The question is which of 14 crystals of space group Cm that contain oxygen has a minimum optical phonon frequency equal to 87.3 cm⁻¹ to within 2.0 cm⁻¹. Candidates are calculated one after another with PBEsol, using VASP. For each candidate, the bulk modulus from earlier calculations is as follows.

| candidate | bulk modulus (GPa) |
|---|---|
| Mg2TiSiO6 | 117.1 |
| Al2GaInO6 | 161.0 |
| MgZnCdO3 | 122.4 |
| LuGaO3 | 40.8 |
| Mg2Zn3CdO6 | 127.9 |
| Lu2NbAlO7 | 127.3 |
| ZrHfGe2O8 | 183.4 |
| Sc2SiSnO7 | 122.8 |
| NaPTeH2O3 | 21.5 |
| RbPTeH2O3 | 19.7 |
| Cs2IBrO6 | 20.6 |
| Rb2IBrO6 | 23.3 |
| Cs2BrClO6 | 17.2 |
| KPTeH2O3 | 19.7 |

The choice is guided by earlier results for crystals of space group Cm that contain oxygen: in these, the minimum optical phonon frequency is mostly higher where the bulk modulus is higher. The first candidate is Rb2IBrO6. Its minimum optical phonon frequency is 59.4 cm⁻¹. The value is too low. Mg2TiSiO6, with its higher bulk modulus of 117.1 GPa, is calculated next and yields 115.0 cm⁻¹. To lower the result, LuGaO3 is chosen, whose bulk modulus is lower (40.8 GPa). Its value is 86.4 cm⁻¹. This crystal is the one sought, and the search ends.